We want to find the share of As replaced by Sb at which Al5As4P (Imm2) has an effective hole mass of 0.326 mₑ, to within 0.002 mₑ. The calculations use SCAN in VASP. The crystal structures had been relaxed beforehand, using PBEsol. In this set of calculations, runs are possible at 0, 25, 50, 75 and 100 % and nowhere in between.

Starting at 50 %, we obtain 0.322 mₑ.

The value is too low, and one run alone does not show the direction, so we add a run at 75 %. Result: 0.318 mₑ.

The last two runs, joined by a straight line, point to roughly 25 %. We take 25 %, the nearest option, which gives 0.333 mₑ.

The results for the neighbouring settings 25 % and 50 % bracket 0.326 mₑ, but both fall outside the tolerance. The nearest is 50 %, at 0.322 mₑ. If we interpolate in a straight line, the target sits at about 41 %.